This search looked for a crystal among 15 crystals that contain arsenic whose estimated Vickers hardness was 6.0 GPa to within 0.1 GPa. Each candidate was calculated separately with PET-OMat-S in UPET 0.3.1.

For each candidate, formation energy was available from earlier calculations and is shown here.

<table>
<tr><th>candidate</th><th>structure</th><th>formation energy (eV/atom)</th></tr>
<tr><td>GaAs</td><td>zinc blende</td><td>-0.33</td></tr>
<tr><td>In4As2PN</td><td>R3m</td><td>-0.02</td></tr>
<tr><td>Ga5AsP3N</td><td>Imm2</td><td>-0.29</td></tr>
<tr><td>Al3Ga2In3As2P6</td><td>P1</td><td>-0.39</td></tr>
<tr><td>Al4As3P</td><td>R3m</td><td>-0.51</td></tr>
<tr><td>AlGa3Sb2As2</td><td>P1</td><td>-0.22</td></tr>
<tr><td>Al4InAs2P3</td><td>Cm</td><td>-0.49</td></tr>
<tr><td>Al3Sb2As</td><td>P3m1</td><td>-0.23</td></tr>
<tr><td>Al5As4P</td><td>Imm2</td><td>-0.51</td></tr>
<tr><td>Al8GaInAs10</td><td>Cm</td><td>-0.43</td></tr>
<tr><td>Ga2InAs3</td><td>P6_3mc</td><td>-0.27</td></tr>
<tr><td>GaIn3SbAs3</td><td>R3m</td><td>-0.22</td></tr>
<tr><td>Ga2InAsN2</td><td>P3m1</td><td>-0.09</td></tr>
<tr><td>Al2In4As3P3</td><td>Cm</td><td>-0.32</td></tr>
<tr><td>Al6Sb3As2P</td><td>P3m1</td><td>-0.28</td></tr>
</table>

Candidates were picked using a trend seen in earlier results for crystals that contain arsenic, where those with a higher formation energy mostly showed a lower estimated Vickers hardness.

The first calculation, for AlGa3Sb2As2, gave 4.8 GPa. To bring the value up toward the target, Al3Ga2In3As2P6 was taken next for its lower formation energy of -0.39 eV/atom. The result was 5.7 GPa. A straight line through the last two results put the target at a formation energy of about -0.45 eV/atom. Of the remaining candidates, Al8GaInAs10 came nearest, with -0.43 eV/atom, and it gave 5.7 GPa. The value was too low. The search moved to a lower formation energy with Al4InAs2P3 (-0.49 eV/atom), which gave 6.0 GPa. With a result within the tolerance around the target of 6.0 GPa, this crystal was taken as the match after four runs.